**Minimum direct gap of MoSeS (single layer) as a function of strain along the line at right angles to a shortest lattice vector under uniaxial stress**

Calculations with LDA in GPAW 26.7.0 are used to find the strain along the line at right angles to a shortest lattice vector under uniaxial stress that brings the minimum direct gap of MoSeS (single layer) to 1.693 eV within 0.007 eV. Only the following settings can be evaluated: -0.8, 0, +0.8 and +1.6 %.

At 0 %, the initial run gives 1.749 eV. Since the result exceeds the target and the direction is not yet known, a further run is made at +1.6 %, giving 1.681 eV.

The target lies between the results at 0 % and +1.6 %, so the next run is made at +0.8 %, between the two. It gives 1.714 eV. The neighbouring settings +0.8 % and +1.6 % give results on either side of 1.693 eV, and both miss the tolerance. The best available setting is therefore +1.6 %, with 1.681 eV. On a straight line between the two results, the target corresponds to about +1.31 %.